## Screening of crystals of space group C2/m for a target static permittivity

A search is made among 13 crystals of space group C2/m for a static permittivity of 36.1, within 2.0. One candidate at a time is calculated, with PBE in the unnamed plane-wave code. Values of band gap from earlier calculations are given for each candidate in the table below.

| candidate | band gap (eV) |
|---|---|
| Sc2Al3GaN6 | 1.7 |
| Sc4Al3InN8 | 1.1 |
| Sc3Al2N5 | 0.7 |
| Sc2AlN3 | 0.5 |
| Sc4InN5 | 0.8 |
| Y2Sc3InN6 | 0.7 |
| Sc2InN3 | 1.5 |
| Sc4In3N7 | 1.4 |
| Sc3In2N5 | 1.6 |
| Sc4GaN5 | 0.5 |
| ScAl3Ga2N6 | 2.8 |
| Sr2SiN2Cl2 | 2.6 |
| Ba2SiN2Cl2 | 2.7 |

The choice was guided by earlier results for crystals of space group C2/m: where the band gap is larger, the static permittivity is mostly lower.

For Sc4Al3InN8, taken first, the static permittivity is 55.6.

The value lies above the target. A larger band gap is therefore sought, and Sc3In2N5, at 1.6 eV, gives 51.6.

Since the last value exceeds the target, a candidate with a larger band gap is chosen. Sc2Al3GaN6 (1.7 eV) gives 36.5.

This crystal is the one sought, and the search ends.